This section determines the pressure at which the density of NaN3 (R-3m) equals 2.051 g/cm³ to within 0.020 g/cm³, using PET-OMAD-S calculations in UPET. Only the settings 0, 1.5, 3 and 6 GPa are accessible to the calculations.

A first calculation at 0 GPa gives 1.842 g/cm³. The current value is too low. It is known that pressure raises the density. The search therefore moves to 1.5 GPa, which yields 1.955 g/cm³. The straight line through the two most recent results meets the target at roughly 2.8 GPa. At 3 GPa, the nearest setting that can be used, the calculation gives 2.055 g/cm³. The target is reached at 3 GPa, where the value is 2.055 g/cm³. In total, three runs were required.